## Longitudinal speed of sound screening of crystals that contain nickel against a target value

Using UPET with PET-OMat-S, the longitudinal speed of sound is calculated for candidates from 12 crystals that contain nickel, one at a time, until one reaches 5.8 km/s within 0.1 km/s.

For each candidate, the mean atomic mass is available in advance, as follows.

```
candidate    structure  mean atomic mass (u)
FeNiTe2          P-3m1                  92.4
CoNi2RuSi8        P2/m                  41.8
FeCo3Ni2          P3m1                  58.3
Ni2IrRuSi8      P4/mmm                  52.9
HfNiSiGe        P2_1/m                  84.5
NiPtW2            Pmm2                 155.4
Fe2Ni2Pt3Ir       Pmmm                 125.8
CrFeNiPt          P4mm                  90.4
Al2Ni5Cu        I4/mmm                  51.4
LaAl3Ni           I4mm                  55.7
TaFeNiPt          P4mm                 122.6
NbGa2Ni9        P4/mmm                  63.4
```

Previous results show a tendency, within crystals that contain nickel, for a higher mean atomic mass to go with a lower longitudinal speed of sound. This informs the order in which candidates are examined.

Starting with LaAl3Ni gives a longitudinal speed of sound of 5.4 km/s.

This is too low, so a crystal with a lower mean atomic mass comes next: CoNi2RuSi8, whose mean atomic mass is 41.8 u. It gives 6.5 km/s.

Linear estimate from the last two results: mean atomic mass about 50.6 u. Closest remaining candidate: Al2Ni5Cu, at 51.4 u. Result: 6.2 km/s.

This is too high, so a crystal with a higher mean atomic mass comes next: Ni2IrRuSi8, whose mean atomic mass is 52.9 u. It gives 5.9 km/s.

This is the crystal that was sought, and the search ends here.